At which pressure does the volume per atom of AlN (wurtzite) come to 10.10 Å³, within 0.03 Å³? This was determined from PBE calculations in Quantum ESPRESSO 7.5. Within this study, runs can be made at 0, 3, 6, 9 and 12 GPa and at no other setting.

The first run, at 0 GPa, gives 10.67 Å³.

At this stage the result was too high. It is known that pressure lowers the volume per atom, so 6 GPa was chosen next, giving 10.36 Å³.

From a straight line through the two most recent points, the target lies at roughly 11.0 GPa. At 12 GPa, the closest setting available, we obtain 10.09 Å³.

The result agrees with the target of 10.10 Å³ within the tolerance, so the search stopped here.